Finding a crystal with a given transverse speed of sound among crystals that contain lithium

This search looks through 10 crystals that contain lithium for a transverse speed of sound of 3.69 km/s, within 0.09 km/s. I ran LDA calculations in Quantum ESPRESSO 7.5 for one candidate after another.

The table below lists the mean atomic mass of each candidate, which was already known.

```
candidate         structure  mean atomic mass (u)
Li4HI3                Pm-3m                 51.18
Li4I3Br               Pm-3m                 61.05
LiBiF4                 R-3m                 48.65
LiAl2Ru             Heusler                 40.49
Li4IBr3               Pm-3m                 49.30
BaLiH3     cubic perovskite                 29.46
LiAlGe         half-Heusler                 35.52
LiMg              CsCl type                 15.62
LiPbH3     cubic perovskite                 43.43
LiH               rock salt                  3.97
```

For crystals that contain lithium, earlier results show that a higher mean atomic mass mostly goes with a lower transverse speed of sound, and I choose the next candidate on that basis. I began with Li4HI3, whose transverse speed of sound I calculated as 2.15 km/s. To bring the value up, I picked LiAlGe, with a lower mean atomic mass (35.52 u), and got 3.94 km/s. By a linear estimate from the last two results, the target corresponds to a mean atomic mass near 37.71 u. The closest candidate left is LiAl2Ru, at 40.49 u. It gave 3.60 km/s. For LiAl2Ru I obtained 3.60 km/s, which meets the target. In total I needed three runs.